Which of 13 crystals of three elements has a longitudinal speed of sound of 4.0 km/s, within 0.1 km/s? To find out, the longitudinal speed of sound was calculated for one candidate after another with MACE-MPA-0 in MACE. Values of the volume per atom from earlier calculations are available for all the candidates and are listed in the table.

```json
[
  {"candidate": "CoNiPt2 (Pmm2)", "volume per atom (Å³)": 13.600},
  {"candidate": "ZrInN2 (P4/mmm)", "volume per atom (Å³)": 12.776},
  {"candidate": "Zn3Cu2O5 (R3m)", "volume per atom (Å³)": 12.149},
  {"candidate": "Ti3Al2Mo (P-3m1)", "volume per atom (Å³)": 15.834},
  {"candidate": "La3InN (Pm-3m)", "volume per atom (Å³)": 26.784},
  {"candidate": "YCoNi4 (Cmmm)", "volume per atom (Å³)": 13.727},
  {"candidate": "MnNi6Sn (P4/mmm)", "volume per atom (Å³)": 12.088},
  {"candidate": "ZrTaN2 (P-6m2)", "volume per atom (Å³)": 11.362},
  {"candidate": "GaBO3 (R-3c)", "volume per atom (Å³)": 8.967},
  {"candidate": "Hf2Al3Pd (R-3m)", "volume per atom (Å³)": 17.204},
  {"candidate": "Ga2FeTe4 (P-42m)", "volume per atom (Å³)": 31.241},
  {"candidate": "Al4SbAs3 (Amm2)", "volume per atom (Å³)": 24.730},
  {"candidate": "In5BN6 (R3)", "volume per atom (Å³)": 13.749}
]
```

For crystals of three elements, earlier results suggest that a larger volume per atom usually goes with a lower longitudinal speed of sound. This trend helped to decide which candidate to try next. For the first candidate, Ga2FeTe4, the longitudinal speed of sound is 3.3 km/s. Since the result is too low, I moved to La3InN, whose volume per atom is smaller at 26.784 Å³, and this gives 4.0 km/s. Since this is within the tolerance, the search ended here with the crystal that was being looked for, having needed two runs.